Selecting among crystals of space group P-6m2 that contain oxygen by bulk modulus

Which of 11 crystals of space group P-6m2 that contain oxygen has a bulk modulus of 133 GPa, within 4 GPa? The bulk modulus is calculated with MACE-MPA-0 in MACE 0.3.16, one candidate at a time. The table lists the mean nearest-neighbour distance of each candidate from earlier calculations.

<table>
<tr><th>candidate</th><th>mean nearest-neighbour distance (Å)</th></tr>
<tr><td>KZn4BiO3</td><td>2.168</td></tr>
<tr><td>Sc2AlInO6</td><td>2.016</td></tr>
<tr><td>AlGaIn2O6</td><td>1.982</td></tr>
<tr><td>ScAlBi2O6</td><td>2.061</td></tr>
<tr><td>KZn4AsO3</td><td>2.128</td></tr>
<tr><td>YSc2BiO6</td><td>2.131</td></tr>
<tr><td>KZn4SbO3</td><td>2.152</td></tr>
<tr><td>Na2SrSnO4</td><td>2.191</td></tr>
<tr><td>Y2MnNiO6</td><td>2.003</td></tr>
<tr><td>CuAgBi2O4</td><td>2.068</td></tr>
<tr><td>KZn4PO3</td><td>2.114</td></tr>
</table>

Earlier data on crystals of space group P-6m2 that contain oxygen show that the bulk modulus is mostly lower where the mean nearest-neighbour distance is larger. This holds for crystals of space group P-6m2 that contain oxygen and directs the search.

First, KZn4PO3 is calculated: 67 GPa. The result falls short of the target. Y2MnNiO6, whose mean nearest-neighbour distance is smaller at 2.003 Å, follows and gives 140 GPa. A linear estimate from the last two results gives a mean nearest-neighbour distance of about 2.014 Å. Of the remaining candidates, Sc2AlInO6 (2.016 Å) is closest. It yields 164 GPa. With Sc2AlInO6, the result moves the wrong way despite the rule of thumb, so the mean nearest-neighbour distance does not explain everything. The search proceeds. Since the value is above the target, ScAlBi2O6 is chosen for its larger mean nearest-neighbour distance of 2.061 Å. Its result is 132 GPa. This is the crystal that was looked for, and the search ends.